We look for the isotropic strain that brings the shortest interatomic distance of SiGe (CsCl type) to 2.78 Å (tolerance 0.01 Å), calculating with PBE in the unnamed plane-wave code. Only a fixed set of settings can be run here: -1.71, -0.94, 0, +1.79, +3.4 and +5.61 %.

At 0 %, the result is 2.82 Å. The value so far is too high. Since stretching the lattice lengthens the bonds, the next setting to try is -1.71 %. It gives 2.76 Å.

The linear estimate from the last two runs is about -1.14 %. The closest available setting is -0.94 %, and it gives 2.78 Å. Good enough. The search is finished.